I wanted to find the pressure at which Ga2InAs3 (Imm2) has a lattice parameter c of 5.7641 Å (tolerance 0.0030 Å), so I ran the unnamed code with PBEsol at several settings. Any run I do has to be at one of 0, 0.5, 1, 1.5 and 2 GPa, as no other settings are possible.

Starting at 0 GPa, I got a value of 5.8061 Å. The last result was too high, and since pressure usually shortens the lattice parameters, 1 GPa was the sensible next setting. That run gave 5.7773 Å.

Following a straight line through the last two results, I expected the target near 1.46 GPa. So I tried 1.5 GPa, the nearest setting, and got 5.7640 Å. This meets the target of 5.7641 Å within the tolerance, and I ended the search after three runs.

The table below collects the runs described above, in the order in which I made them.

| pressure (GPa) | c (Å) |
|---|---|
| 0 | 5.8061 |
| 1 | 5.7773 |
| 1.5 | 5.7640 |